### A chosen effective hole mass sought among crystals that contain aluminium

Among 9 crystals that contain aluminium, one with an effective hole mass of 0.281 mₑ within 0.007 mₑ is sought. r2SCAN+D4 calculations in VASP, one candidate at a time. From previous calculations, the candidates have the following minimum direct gaps:

| candidate | structure | minimum direct gap (eV) |
|---|---|---|
| Al2AsP | R3m | 2.6 |
| AlSe | C2/m | 2.5 |
| AlSb | zinc blende | 2.1 |
| AlP | zinc blende | 4.0 |
| Al2Ga3As5 | R3m | 1.4 |
| AlSb | wurtzite | 1.4 |
| Al2SbP | P3m1 | 0.7 |
| Al4As3P | Amm2 | 1.7 |
| AlGa3As3P | Amm2 | 1.5 |

The search is guided by earlier results for crystals that contain aluminium: where the minimum direct gap is larger, the effective hole mass is mostly larger as well. Starting with AlP: effective hole mass 0.368 mₑ. The value is above the target, so the next candidate has a smaller minimum direct gap. This is AlSe (2.5 eV), which gives 0.479 mₑ. Against the rule of thumb, the result for AlSe moved away from the target. Minimum direct gap alone does not decide it. Search continues. To lower the value, a candidate with a smaller minimum direct gap was selected. Al2SbP, with 0.7 eV, gave 0.281 mₑ. This crystal is the one looked for, and the search ends here.